Tuning the band gap of NaCl (rock salt) by pressure

Goal: a band gap of 8.52 eV (within 0.02 eV) for NaCl (rock salt), reached by changing the pressure. Calculations were done with G0W0@PBE in ABINIT. The structures used here had been relaxed beforehand with r2SCAN. The possible settings were 0, 1, 2, 3 and 4 GPa, and runs were restricted to these.

The first run, at 0 GPa, gave 8.14 eV. After the first run at the end of the range gave too low a value, the only settings left were on one side of it. We ran 1 GPa next. The result was 8.28 eV.

A linear estimate from the last two runs gave about 2.7 GPa. At 3 GPa, the nearest available setting, the result was 8.51 eV. The value was within the tolerance, so we stopped after three runs.